I had 15 crystals that contain thallium and wanted one with an effective hole mass of 0.332 mₑ, give or take 0.040 mₑ. Using PBEsol in GPAW, I calculated the effective hole mass for one candidate after another. Here is the minimum direct gap of each candidate, as found in earlier calculations.

```
candidate	structure	minimum direct gap (eV)
LaTlS2	R-3m	2.33
VTlC2	R3m	0.74
TlPbI3	cubic perovskite	1.01
Cs2ScTlCl6	Fm-3m	3.25
Tl3SbS3	R3m	1.11
Tl3AsS3	R3m	0.68
LiTl2BiCl6	P4/mmm	1.45
CsTlGe2Cl6	P4/mmm	0.48
TlHClF	Ima2	2.64
Tl2IBr	P4/mmm	1.42
Tl2SnPbI6	P4/mmm	0.40
Tl2SnPbF6	P4/mmm	0.66
CsTlCl3	Fm-3m	1.36
Mg2AlTlBr8	Cmmm	1.73
RbTlO	P4/nmm	1.02
```

For crystals that contain thallium, earlier results show a clear tendency: a larger minimum direct gap mostly comes with a larger effective hole mass. I let this guide the choice.

I began with Mg2AlTlBr8 and got 0.508 mₑ. The result is above the target, so I picked CsTlCl3, whose minimum direct gap is smaller at 1.36 eV. It gives 0.568 mₑ. That step with CsTlCl3 took me further from the target, which shows that the minimum direct gap is not everything. The search goes on. Since the value is too high, I chose Tl3AsS3, with a minimum direct gap of 0.68 eV, which is smaller. The result is 0.361 mₑ. With this, the search is over: this crystal is the one I was after.